**Locating the share of Cl replaced by Br at which NbCl4 (C2/m) attains a given lattice parameter a**

The aim of this series is to determine at which share of Cl replaced by Br the lattice parameter a of NbCl4 (C2/m) reaches 12.3543 Å, within 0.0100 Å. Calculations with PBE+D3(BJ) in the unnamed plane-wave code are used to answer this. The available settings are limited to 0, 37.5, 62.5, 87.5 and 100 %, and calculations at intermediate values are not possible.

The initial run was made at 62.5 % and produced 12.1519 Å. The value falls short of the target, but from one run it cannot be told which way to go. A second calculation at 37.5 % was carried out for this reason and yielded 11.9702 Å. On a straight-line estimate through the last two results, the target lies at about 90 %. The next run was therefore made at 87.5 %, the nearest possible setting, and gave 12.3244 Å. The last step went in the right direction but not far enough, so the next run was made further on, at 100 %. It gave 12.3595 Å. This lies within the tolerance of the target, and the search is concluded after four runs. Between the runs, an interpolation places the exact value of 12.3543 Å at about 98.1 %.